We ask which of 13 crystals that contain selenium has a formation energy of -0.606 eV/atom, within 0.050 eV/atom. We compute the formation energy for one candidate at a time with PET-OMat-S+D3(BJ) in UPET 0.3.1. The mean atomic mass is already known for every candidate, as listed below.

```
candidate            mean atomic mass (u)
Zn5Te4Se (I-4)                      91.63
Bi4AsTeSe3Br (Cm)                  135.53
ZnCdSeS (R3m)                       72.21
GaTlTeSe (P3m1)                    120.17
MgZn3Be2Se6 (P31m)                  59.36
Hf2Sn2Se5S3 (Cm)                    90.45
HfTiSe2S2 (P3m1)                    74.74
Sb2As2Te5Se (Pm)                   111.03
AlInSe3 (R32)                       75.74
Hf3Se5S (P31m)                     106.93
MgZn2Se2S (Imm2)                    57.51
Al3Se2S (Cm)                        45.16
Zn3Cd8HgSe10S2 (P1)                 89.58
```

Among crystals that contain selenium, those with a higher mean atomic mass mostly have a higher formation energy, according to earlier results. The search uses this trend. The first candidate is Zn5Te4Se. Its formation energy comes out as -0.435 eV/atom. The value lies above the target, so we move to a lower mean atomic mass. AlInSe3 has 75.74 u and gives -0.613 eV/atom. This crystal is therefore the one sought, and the search ends.